**Exercise: finding a target band gap among crystals that contain indium**

The task is to find, among 12 crystals that contain indium, one with a band gap of 1.0 eV within 0.1 eV. Candidates are calculated one after another using HSE06 in the unnamed plane-wave code. Each crystal structure was first relaxed with PBE, and the calculations were then performed on the relaxed structures.

The following table gives the known mean atomic mass for each candidate.

| candidate | mean atomic mass (u) |
|---|---|
| GaIn4Bi5 (R3m) | 157 |
| Ga2InSbAs2 (P3m1) | 88 |
| InAuSb2 (P-4m2) | 139 |
| YIn3N4 (Cmmm) | 61 |
| AlIn2As2P (Imm2) | 73 |
| GaInBi2 (R3m) | 151 |
| AlInAsP (P-4m2) | 62 |
| YInN2 (P4/nmm) | 58 |
| Y3In2N5 (R-3m) | 57 |
| ScIn3C3 (P6_3/mmc) | 61 |
| In2GeTe2S2 (I-4m2) | 89 |
| Sc2GaInN4 (P3m1) | 41 |

In earlier results for crystals that contain indium, crystals with a higher mean atomic mass have usually had a smaller band gap. The search makes use of this trend. The search begins with Ga2InSbAs2, for which the result is 0.0 eV. This is too low, so the next candidate should have a lower mean atomic mass: Sc2GaInN4, with 41 u. It gives 2.3 eV. A linear estimate from the last two results suggests a mean atomic mass of about 68 u. Among those left, AlIn2As2P is nearest, with 73 u. Its result is 1.1 eV. This crystal meets the requirement, so no further candidates need to be checked.